Search over strain along [100] under uniaxial stress for Be3B2O6 (P4_2/mnm). Target mean nearest-neighbour distance: 1.5256 Å within 0.0008 Å. Each run is a PBEsol calculation in VASP. The choice is limited to -3, -2, -1 and 0 %. Runs at other settings are not possible.

Run 1, at 0 %: 1.5412 Å. Stretching a crystal usually moves its atoms apart. The value so far is too high. So -2 % is tried next. It gives 1.5308 Å. By a straight line through the last two results, the target lies near -3.0 %. -3 % is the closest setting available. It yields 1.5260 Å. The value is within the tolerance. The target was 1.5256 Å. Runs made: three runs.